Finding the pressure at which ZnFeCoSi (F-43m) has a given density

The task is to find the pressure at which ZnFeCoSi (F-43m) has a density of 7.559 g/cm³. A deviation of 0.030 g/cm³ is allowed. Each run is a calculation with SCAN, done in VASP. Calculations are available only at 0, 3, 6 and 9 GPa.

At 6 GPa, the first calculation gives 7.644 g/cm³.

We have a value that is too high. It is known that pressure raises the density. This points to 3 GPa as the next setting. That run gives 7.512 g/cm³.

The search ends without a match. The results for 3 GPa and 6 GPa lie on either side of 7.559 g/cm³. Both miss the tolerance. We report 3 GPa, which comes closest with 7.512 g/cm³. Drawing a straight line between the two results gives about 4.1 GPa for the target.